Aim of this experiment: find the biaxial strain in the (001) plane that brings the maximum zone-centre phonon frequency without LO shift of CoSi (P2_13) to 429.49 cm⁻¹ (tolerance 0.60 cm⁻¹). Method: PBEsol, as implemented in VASP. In this protocol, the allowed settings are fixed to 0, +1.2, +2.4 and +3.6 %. Intermediate settings cannot be run.

Run 1 is made at +2.4 %. Result: 431.23 cm⁻¹. That is too high. With one run we cannot tell which way to go, so a second run is made at 0 %. It gives 440.35 cm⁻¹. The direction was wrong. We therefore go to +3.6 %, on the opposite side, and obtain 429.13 cm⁻¹. This lies within the tolerance around the target of 429.49 cm⁻¹, so the search ends after three runs. Between the runs, an interpolation puts the exact target of 429.49 cm⁻¹ near +3.39 %.

The table below lists every run described above, in the order in which it was made.

```
strain (%)  max. phonon at Γ, no LO shift (cm⁻¹)
2.4                                       431.23
0                                         440.35
3.6                                       429.13
```